Finding the right share of Nb replaced by Mo for the mean nearest-neighbour distance of Ta2Nb3WC3N3 (P31m)

This search looks for the share of Nb replaced by Mo that gives Ta2Nb3WC3N3 (P31m) a mean nearest-neighbour distance of 2.1723 Å, within 0.0009 Å. Each run is a calculation with r2SCAN in VASP. Runs were possible at a fixed set of values, namely 0, 33.3, 66.7 and 100 %.

The first run, at 33.3 %, gives 2.1853 Å.

The result lies above the target. A second run, at 66.7 %, is needed to find the direction. It yields 2.1749 Å.

Right direction, not far enough. The search continues at 100 %, which yields 2.1723 Å.

That counts as a match for 2.1723 Å. The search stops after three runs.